Our candidates are 11 crystals of space group I-42d. The goal is an effective hole mass of 0.8 mₑ, within 0.1 mₑ. Each calculation uses r2SCAN in the unnamed code and covers one crystal. From earlier calculations, each candidate has a known band gap. The table collects them.

```
candidate   band gap (eV)
In2AsP              0.544
InAgS2              0.819
CaSiP2              1.644
NaInS2              2.519
Sc2SnTe             0.562
Hf2InPt2Sb          1.014
ZnBeS2              3.562
MgCdO2              1.673
Mg2ZrO4             4.360
MgHgS2              1.697
Ga2GeTe             0.690
```

Earlier results for crystals of space group I-42d link the two properties: a larger band gap mostly comes with a larger effective hole mass. This holds for crystals of space group I-42d, and we use it to guide the choice. Our first calculation is for Ga2GeTe. It gives 0.1 mₑ. That is too low. So next we pick a crystal with a larger band gap: NaInS2, at 2.519 eV. It gives 0.7 mₑ. That is close enough to 0.8 mₑ. This crystal is the one we wanted.